### A search among crystals of four elements for a crystal with a given minimum direct gap

Among 12 crystals of four elements, we seek one whose minimum direct gap equals 1.4 eV within 0.1 eV. The minimum direct gap is computed with PBE in VASP, for a single candidate per run. For each candidate, the mean nearest-neighbour distance is known from previous calculations, as listed here.

```
candidate    structure  mean nearest-neighbour distance (Å)
LuScTa2O8           Cm                               1.9632
MgZn5Cd2Te8       P3m1                               2.7146
BaSc2SnO6           R3                               2.1301
NaGaSi2O6         C2/c                               1.7408
LaZnPO          P4/nmm                               2.4363
HfZn2SnO6           R3                               2.0166
Sr3Ti2SnO9      P4/mmm                               2.1401
Li2NbAsO6          R-3                               1.8989
ZrSn2PbO6       P4/mmm                               2.2646
Al3Ga3WO12          R3                               1.9070
Mg2SiSnO6           Cm                               1.8840
MgCd2Se2S        P-3m1                               2.7663
```

Among crystals of four elements, a larger mean nearest-neighbour distance mostly goes with a smaller minimum direct gap, as earlier results show. We use this to choose which candidate to calculate.

1. For Sr3Ti2SnO9, the first candidate, the minimum direct gap is 2.2 eV.
2. The value exceeds the target. A candidate with a larger mean nearest-neighbour distance is LaZnPO (2.4363 Å), and its result is 0.6 eV.
3. The last two results, on a straight line, point to a mean nearest-neighbour distance of roughly 2.2882 Å. Among those left, ZrSn2PbO6 is closest (2.2646 Å). Result: 1.3 eV.

That meets the target of 1.4 eV, so the search stops with this crystal.